Which of 12 crystals that contain phosphorus has a maximum zone-centre phonon frequency without LO shift of 897.10 cm⁻¹, within 30.00 cm⁻¹? To find out, the maximum zone-centre phonon frequency without LO shift is calculated for one candidate at a time with GFN1-xTB in tblite.

The following table gives the known mean atomic mass of each candidate.

\begin{tabular}{lrr}
\hline
candidate & structure & mean atomic mass (u) \\
\hline
In4As3P & Cm & 89.4 \\
Al8SbP7 & Cm & 34.7 \\
B3P2N & P3m1 & 18.1 \\
B2PN & Cmm2 & 16.7 \\
B4SbAsP2 & Pmm2 & 37.7 \\
BP & P-6m2 & 20.9 \\
Al3Ga3AsP5 & P1 & 43.3 \\
Ga4SbAs2P & Pmm2 & 72.7 \\
Al5As3P2 & R3m & 42.2 \\
InB5P6 & P-62m & 29.6 \\
AlB5As2P4 & P3m1 & 29.6 \\
B5P4N & Cm & 19.2 \\
\hline
\end{tabular}

In earlier results for crystals that contain phosphorus, a higher mean atomic mass has mostly been accompanied by a lower maximum zone-centre phonon frequency without LO shift. We use this trend to decide which of the candidates to examine. The search begins with Al5As3P2, which yields 427.99 cm⁻¹. Being below the target, the result points toward a lower mean atomic mass, so we calculate B2PN (16.7 u) and find 1183.47 cm⁻¹. Being above the target, the result points toward a higher mean atomic mass, so we calculate B4SbAsP2 (37.7 u) and find 743.00 cm⁻¹. The result falls short of the target. We therefore choose AlB5As2P4, with its lower mean atomic mass of 29.6 u, and the calculation gives 917.86 cm⁻¹. This crystal is therefore the one the search was looking for.